At what biaxial strain in the (0001) plane does the density of TaV2MoCN3 (P3m1) come to 9.383 g/cm³ (within 0.040 g/cm³)? To find out, we ran PBE calculations in the unnamed code. Runs can only be done at the following settings: -2.4, -1.2, 0, +1.2 and +2.4 %.

Starting at 0 %, we get 9.219 g/cm³. The value so far is too low. Since stretching a crystal usually lowers its density, the next setting to try is -2.4 %, and it gives 9.581 g/cm³. A linear estimate from the last two runs gives about -1.1 %. The nearest setting we can use is -1.2 %, and it gives 9.398 g/cm³. This is close enough to the target of 9.383 g/cm³, which ends the search after three runs.